Searching among crystals that contain selenium for a target density of states near the Fermi level

Which of these 9 crystals that contain selenium has a density of states near the Fermi level of 0.54 states/eV per atom, give or take 0.01 states/eV per atom? We work through them one by one with r2SCAN+D3(BJ) runs in the unnamed code. The crystal structures were relaxed beforehand with PBE+D3(BJ). Known mean atomic mass values for the candidates:

```
candidate,mean atomic mass (u)
NbPtTe2Se2 (Pm),116.9
ReMoSe2S2 (P-6m2),84.0
Ga2Cu2TeSe3 (R3m),78.9
TaSeS (P2_1/m),97.3
LuNbSe4 (P-6m2),97.3
HfTaSe3S (Cm),104.7
ScBi3Te2Se (R3m),143.7
ZrTiSe4 (P2/m),75.8
TaPtTe2Se2 (Pm),131.5
```

Earlier work on crystals that contain selenium suggests a rule of thumb: where the mean atomic mass is higher, the density of states near the Fermi level is mostly higher too. We follow it here.

Starting with NbPtTe2Se2: 0.52 states/eV per atom.

That falls short. Trying a higher mean atomic mass with TaPtTe2Se2 (131.5 u) gives 0.54 states/eV per atom.

That settles it: this is the crystal we were looking for.